Which thickness of a film with (110) faces gives AlN (zinc blende) a minimum direct gap of 4.00 eV, within 0.02 eV? Runs with HSE06@PBE in GPAW 26.7.0 settle this. Before these calculations, the structures were relaxed with r2SCAN. The runs are restricted to 4.6, 6.2, 7.7 and 9.3 Å, and no other settings are available.

Starting at 4.6 Å, the calculation gives 3.46 eV. Since the first run was already at an end of the range and came out too low, all remaining settings lie on one side. 6.2 Å is next and gives 4.00 eV. The result agrees with the target of 4.00 eV within the tolerance, so no further runs are needed.